**Adjustment of the volume per atom of MoTeSe (R3m) by biaxial strain in the (0001) plane**

The following runs, performed with PBE+D3(BJ) in VASP 6.6.1, seek the biaxial strain in the (0001) plane that brings the volume per atom of MoTeSe (R3m) to 21.0 Å³, with a tolerance of 0.1 Å³. Calculations are available only at the following settings: -2.4, -1.2, 0, +1.2 and +2.4 %.

At +1.2 %, the initial calculation yields 22.1 Å³. So far the result is too high. It is known that stretching a crystal usually gives it more volume. The search therefore moves to -1.2 %, which yields 21.4 Å³.

The straight line defined by the last two runs meets the target at approximately -2.6 %. The next run is therefore made at -2.4 %, the nearest available setting, giving 21.0 Å³. The result is within the tolerance, so no further run is needed. In total, three runs were made.